### Crystals that contain phosphorus with a given density

Among 17 crystals that contain phosphorus, one with a density of 2.93 g/cm³ within 0.20 g/cm³ is sought. PBEsol calculations in VASP treat one candidate at a time. The candidates and their mean atomic masses, known in advance:

| candidate | mean atomic mass (u) |
|---|---|
| Ga3PN2 (P3m1) | 44.7 |
| Ca2Y2P2C (P-6m2) | 47.4 |
| Ga4InBi3P2 (R3m) | 108.3 |
| Ga3In4As2P5 (R3m) | 69.5 |
| VMnAsP (P3m1) | 52.9 |
| SrMg2P2 (P-3m1) | 39.6 |
| Ga2InSb2P (Imm2) | 88.1 |
| Sr3SbP (Pmm2) | 83.1 |
| Ga4SbAs2P (R3m) | 72.7 |
| RbAu3PBr (P3m1) | 131.2 |
| CdGeAsP (R3m) | 72.7 |
| AlGa2InP4 (R3m) | 50.6 |
| Al3In2P4N (R3m) | 44.8 |
| Nb6P5C (P2/m) | 60.4 |
| MnCo2WP2 (Pmn2_1) | 69.8 |
| In5As4P (Cm) | 90.5 |
| La2P (I4/mmm) | 102.9 |

In earlier results for crystals that contain phosphorus, those whose mean atomic mass is higher mostly have a higher density. The selection follows this rule, restricted to crystals that contain phosphorus. The first candidate is Ga3PN2, with a density of 5.32 g/cm³. This is too high, so a crystal with a lower mean atomic mass is next: SrMg2P2, with 39.6 u. It gives 2.89 g/cm³. This matches the target of 2.93 g/cm³ within the tolerance, so the crystal is the one looked for.